Here I try to find, out of 11 crystals that contain tin, one whose minimum direct gap is 0.9 eV within 0.1 eV. Each candidate is calculated separately with HSE06@PBE in GPAW 26.7.0. I used structures that had been relaxed beforehand with PBE+D3(BJ). The mean atomic mass of each candidate is already known and is listed below.

| candidate | structure | mean atomic mass (u) |
|---|---|---|
| ZnSn3O4 | Pmm2 | 60.69 |
| Hf2PtSnS8 | P2/m | 77.27 |
| CdSn3O4 | P4mm | 66.57 |
| Sn5Se9S | P3m1 | 89.09 |
| ZrSn2S6 | C2/m | 57.89 |
| ZnSnO2 | P2_1/m | 54.02 |
| Pt2SnSe3S3 | Cm | 93.55 |
| ZnSn5O6 | P4mm | 62.91 |
| ZrSn3Se6S2 | P3m1 | 82.11 |
| ZnSnTeSe | R3m | 97.67 |
| CdSnO2 | P2_1/m | 65.78 |

Among crystals that contain tin, those with a higher mean atomic mass have mostly shown a smaller minimum direct gap in earlier results. I relied on this when selecting candidates.

1. I start with ZnSnO2, whose minimum direct gap comes out at 2.2 eV.
2. That is too high, so I take a crystal with a higher mean atomic mass next: ZnSnTeSe, with 97.67 u. It gives 0.9 eV.

This crystal meets the target of 0.9 eV, which ends the search.